At which pressure does the Fermi velocity of Sb (bcc) reach 15.11 ×10⁵ m/s, within 0.04 ×10⁵ m/s? r2SCAN calculations in GPAW are used to find out. Calculations are available only at 0, 1, 2 and 4 GPa.

At 2 GPa, the first calculation yields 15.18 ×10⁵ m/s.
With the value too high and only one point so far, the next calculation is placed at 0 GPa, which yields 14.81 ×10⁵ m/s.
With the target bracketed by the runs at 0 GPa and 2 GPa, the run at 1 GPa gives 15.00 ×10⁵ m/s.
No setting meets the target. Adjacent settings 1 GPa and 2 GPa give results on either side of 15.11 ×10⁵ m/s, neither within the tolerance. With 15.18 ×10⁵ m/s, 2 GPa is the closer of the two. A linear estimate between them places the target at about 1.6 GPa.